A search of crystals of space group P4/mmm for a given net spin moment per atom

Which of 10 crystals of space group P4/mmm has a net spin moment per atom of 1.247 μB, within 0.060 μB? The net spin moment per atom is calculated with RPBE in GPAW 26.7.0, one candidate at a time. All structures come from an earlier relaxation with PBEsol. Earlier calculations give the density of states near the Fermi level for each candidate. The values are listed below.

```
candidate  DOS within 0.2 eV of the Fermi level (states/eV per atom)
ScInCo6N2                                                      0.569
InCo6BiN2                                                      0.718
FePd                                                           0.612
BaYMn2O5                                                       0.264
FeCu                                                           0.971
FeNi                                                           0.608
Al2CoPt                                                        0.311
La2VAlO6                                                       0.216
BaMnAu2                                                        0.653
ZnCo2Sn                                                        0.584
```

Earlier results for crystals of space group P4/mmm show that a higher density of states near the Fermi level mostly goes with a larger net spin moment per atom. This guides the choice among these candidates.

The first candidate is ZnCo2Sn. Its net spin moment per atom comes out at 0.122 μB.

This is too low. The next candidate should have a higher density of states near the Fermi level. FeCu, at 0.971 states/eV per atom, gives 1.275 μB.

The result matches the target within the tolerance. The search ends with this crystal after two runs.